**Finding the biaxial strain in the (001) plane that gives HfSiGeN4 (Cm) a wanted band gap**

At which biaxial strain in the (001) plane does the band gap of HfSiGeN4 (Cm) reach 1.66 eV, within 0.01 eV? This is answered with PBE calculations in VASP. The available settings are -2.4, -1.2, 0, +1.2 and +2.4 %. Runs at other values are not possible.

At 0 % the result is 1.57 eV.

This is too low, and one run does not show which way to go, so a second run is made at +1.2 %. It gives 1.45 eV.

A linear estimate through the two latest runs points to about -0.9 %. Taking the nearest setting, -1.2 %, we obtain 1.64 eV.

The last step went the right way but not far enough, so the next run is at -2.4 %, further on. It gives 1.66 eV.

The result falls within the tolerance. No further runs are needed.